## Searching among carbon-doped crystals for a given substitution energy

The search looks among 9 carbon-doped crystals for one with a substitution energy of 1.27 eV, to within 0.10 eV. Candidates are calculated one after the other with PBE in VASP. The table below lists the change in volume per atom of every candidate, taken from earlier calculations.

```
candidate	crystal structure	defect	change in volume (%)
Ti2NCl	P-6m2	C-doped, cell of 36 atoms	0.5
Li2F	CdI2 type	C-doped, cell of 27 atoms	7.0
B4PN3	Cm	C-doped, cell of 32 atoms	0.0
B2PN	Cm	C-doped, cell of 24 atoms	-0.1
Si5GeN8	I-4	C-doped, cell of 28 atoms	1.2
Si2GeSn	R3m	C-doped, cell of 28 atoms	-4.5
ZrMoN2	P-6m2	C-doped, cell of 36 atoms	0.2
GaAl3N4	Pm	C-doped, cell of 32 atoms	1.1
Ga2PN	P3m1	C-doped, cell of 36 atoms	-0.3
```

The choice is guided by a trend seen in earlier results for carbon-doped crystals: those with a larger change in volume per atom mostly show a higher substitution energy. For the first candidate, C-doped Si2GeSn, the result is 0.99 eV. The value falls short of the target. Next is C-doped Ga2PN, which has a larger change in volume per atom (-0.3 %), and it gives 1.26 eV. This is the crystal the search was looking for, found after two runs.